# Pressure as a control of the mean nearest-neighbour distance in GaP (wurtzite)

At which pressure does the mean nearest-neighbour distance of GaP (wurtzite) come to 2.354 Å, within 0.001 Å? We answer this with r2SCAN calculations in the unnamed code. Calculations are available only at 0, 0.5, 1, 1.5 and 2 GPa.

Starting at 2 GPa, we obtain 2.341 Å. It is known that pressure usually brings the atoms closer together. As the result was too low, the search moved to 1.5 GPa and obtained 2.345 Å.

From the last two runs, a linear estimate puts the target at about 0.38 GPa. The closest available setting is 0.5 GPa, which gives 2.354 Å. The result meets the target of 2.354 Å within the tolerance, ending the search after three runs.

In order of execution, the runs are as follows.

| pressure (GPa) | mean nearest-neighbour distance (Å) |
|---|---|
| 2 | 2.341 |
| 1.5 | 2.345 |
| 0.5 | 2.354 |